Longitudinal speed of sound across crystals of space group P-4m2 that contain selenium: finding a crystal with a set value

Problem: which of 10 crystals of space group P-4m2 that contain selenium has a longitudinal speed of sound of 3.61 km/s, within 0.04 km/s? The longitudinal speed of sound is calculated for one candidate at a time with MACE-MPA-0 in MACE 0.3.16. Earlier calculations give the following values of mean nearest-neighbour distance for the candidates.

```
candidate	mean nearest-neighbour distance (Å)
In3AgP2Se2	2.61
TlCuSe2	2.52
Li2VSe2	2.55
In3AgSb2Se2	2.75
Mg4Te3Se	2.74
Cd2TeSe	2.76
Zn2SeS	2.40
Cd2SeS	2.62
LiGa3As2Se2	2.49
In3AgSe2N2	2.38
```

To guide the choice, we use a trend from earlier results for crystals of space group P-4m2 that contain selenium: those with a larger mean nearest-neighbour distance mostly have a lower longitudinal speed of sound.

A first calculation on Cd2SeS returns 3.55 km/s. Too low, then. Next is Li2VSe2, whose mean nearest-neighbour distance of 2.55 Å is smaller, and it yields 3.59 km/s. That result matches the target of 3.61 km/s, and the search stops after two runs.